## How to set the biaxial strain in the (10-10) plane so that YSc2N3 (P-3m1) reaches a chosen volume per atom

The question is at which biaxial strain in the (10-10) plane the volume per atom of YSc2N3 (P-3m1) reaches 12.642 Å³, within 0.030 Å³. I answered it with CHGNet 0.3.0 calculations in the chgnet package. The settings available are -2, -1, 0, +1 and +2 %. No other values can be run.

The run at +2 % is the starting point, and it yields 12.949 Å³. At this point the result is too high. The physics helps here: stretching a crystal usually gives it more volume. So 0 % is the sensible next step, and it returns 12.659 Å³. That meets the target within the tolerance, and the search ends here.